The aim is to find which of 9 crystals of two elements has a heat capacity at 300 K of 25.2 J/(K·mol of atoms), within 0.1 J/(K·mol of atoms). The heat capacity at 300 K is calculated with PET-OMAD-S in UPET, one candidate at a time.

For each candidate, the mean nearest-neighbour distance has been computed before. The following table lists these values.

| candidate | structure | mean nearest-neighbour distance (Å) |
|---|---|---|
| Ni3Si | Cu3Au type | 2.4479 |
| CaSi2 | P4_332 | 2.5917 |
| AlN | wurtzite | 1.8918 |
| ScPt | CsCl type | 2.8220 |
| ZrSi | Pnma | 2.5879 |
| LiMg7 | P-6m2 | 3.1271 |
| BaSn | Cmcm | 3.2698 |
| AlAg | I4_1/amd | 2.8096 |
| ScZn | CsCl type | 2.8578 |

In earlier results for crystals of two elements, candidates with a larger mean nearest-neighbour distance have mostly had a higher heat capacity at 300 K. This is used here to narrow the choice.

For Ni3Si, the first candidate, the result is 22.8 J/(K·mol of atoms). As the result falls short of the target, we turn to a crystal with a larger mean nearest-neighbour distance, namely AlAg (2.8096 Å), which yields 25.2 J/(K·mol of atoms). This crystal meets the requirement, and the search is complete after two runs.